## Data on CoNi2Si6 (Immm): mean nearest-neighbour distance versus share of Si replaced by Ge

This section follows a search for the share of Si replaced by Ge that brings the mean nearest-neighbour distance of CoNi2Si6 (Immm) to 2.370 Å, with a tolerance of 0.008 Å, based on PBE runs in VASP 6.6.1. Runs are available at 0, 33.3, 50, 83.3 and 100 % and at no other settings, which means the setting in question can only be one of these.

The search begins at 100 %, where the result is 2.467 Å.

With the first run placed at an extreme setting and its result too high, the remaining choices all lay on one side of it. The search therefore continued with 50 %, and the result there was 2.396 Å.

A linear estimate from the last two results places the target near 32 %. The closest setting available is 33.3 %, where the value is 2.354 Å.

Here the search stops short of success: the target 2.370 Å lies between the results for 33.3 % and 50 %, with no setting in between, and neither result is within the tolerance. The closer one is 33.3 %, at 2.354 Å, and linear interpolation suggests about 40 %.